We look among 15 crystals that contain tin for one whose band gap equals 3.523 eV to within 0.200 eV. Each candidate in turn receives an HSE03 calculation in VASP. We take the crystal structures from relaxations carried out beforehand with PBEsol.

For every candidate the mean atomic mass is already known. The table gives it.

```json
[
  {"candidate": "ZrTiSnPbO6", "structure": "Pmm2", "mean atomic mass (u)": 56.1},
  {"candidate": "ZrSi3Sn2O12", "structure": "P1", "mean atomic mass (u)": 33.6},
  {"candidate": "SnO2", "structure": "I4_1/amd", "mean atomic mass (u)": 50.2},
  {"candidate": "TiSi2SnO8", "structure": "P-4m2", "mean atomic mass (u)": 29.2},
  {"candidate": "TiCd2SnO6", "structure": "R3", "mean atomic mass (u)": 48.7},
  {"candidate": "GeSnO4", "structure": "C2", "mean atomic mass (u)": 42.6},
  {"candidate": "Cs2SnPbI5Br", "structure": "Pmmm", "mean atomic mass (u)": 130.6},
  {"candidate": "CdCu2SnO4", "structure": "C2/m", "mean atomic mass (u)": 52.8},
  {"candidate": "Cu2SnS3", "structure": "Cc", "mean atomic mass (u)": 57.0},
  {"candidate": "Si4GeSnO12", "structure": "C2", "mean atomic mass (u)": 27.5},
  {"candidate": "SnSiO4", "structure": "I-4", "mean atomic mass (u)": 35.1},
  {"candidate": "CaSnPbCl6", "structure": "P312", "mean atomic mass (u)": 64.3},
  {"candidate": "K2SnAs2S6", "structure": "P-3", "mean atomic mass (u)": 49.0},
  {"candidate": "Cs2SnPbIBr5", "structure": "Pmmm", "mean atomic mass (u)": 111.8},
  {"candidate": "Si2SnCO8", "structure": "P-4m2", "mean atomic mass (u)": 26.2}
]
```

The choice of the next candidate follows a trend seen in earlier results for crystals that contain tin: a higher mean atomic mass mostly comes with a smaller band gap.

The search starts with SnSiO4. Its band gap is 4.775 eV. Since the result exceeds the target, the next candidate has a higher mean atomic mass. We take Cu2SnS3 (57.0 u) and find 0.372 eV. From a linear estimate through the last two points, the target requires a mean atomic mass near 41.3 u. The nearest remaining candidate is GeSnO4, at 42.6 u, which gives 3.885 eV. A linear estimate from the last two results places the target near a mean atomic mass of 44.1 u. We take TiCd2SnO6, the closest of those left at 48.7 u, and obtain 3.486 eV. The crystal therefore satisfies the condition, and the search stops here.